# Adjusting biaxial strain in the (010) plane to reach a set volume per atom for TiSi (Cmmm)

The volume per atom of TiSi (Cmmm) is to be brought to 14.327 Å³ (tolerance 0.010 Å³) by varying the biaxial strain in the (010) plane. Each run uses r2SCAN in VASP. Available settings for the runs: -1.6, -0.8, 0, +0.8 and +1.6 %. No other values can be run.

Run 1, at 0 %, gives 14.402 Å³.

The value is too high. Stretching a crystal usually gives it more volume, so the search moves to -0.8 %, which gives 14.327 Å³.

The target was 14.327 Å³, and this result is within tolerance. Done.